Candidates are calculated one after another until one has a density of 5.875 g/cm³, within 0.200 g/cm³. The pool holds 13 crystals of four elements. The method is PET-OMat-S+D3(BJ) in UPET 0.3.1. The candidates and their known mean atomic masses are listed below.

| candidate | mean atomic mass (u) |
|---|---|
| ScSb3Te2Se4 (R3m) | 98.1 |
| WMoTe2Se2 (P3m1) | 115.5 |
| LiYNCl (R3m) | 36.3 |
| AlGa3In4N8 (Pm) | 50.5 |
| SrCu2B2O6 (I4/mcm) | 30.2 |
| Al3InAs2P2 (Pm) | 50.9 |
| SrPbAsBr (Pmm2) | 112.4 |
| Al2GaInS6 (Cm) | 43.1 |
| ScAl2Ga2N5 (Cm) | 30.8 |
| Y3Sc2InN6 (P2/m) | 46.3 |
| W3MoSe6S2 (P3m1) | 98.8 |
| Ga3InSbAs3 (Cm) | 83.8 |
| Al3Ga3Sb2As4 (Cm) | 69.4 |

This search draws on earlier results for crystals of four elements. In those, the density was mostly higher when the mean atomic mass was higher. The next candidate is chosen accordingly. The search starts with Al3InAs2P2. The result is 3.726 g/cm³. The value is too low. The search moves to a higher mean atomic mass. For ScSb3Te2Se4, with 98.1 u, the result is 5.942 g/cm³. This is the crystal sought. The search stops after two runs.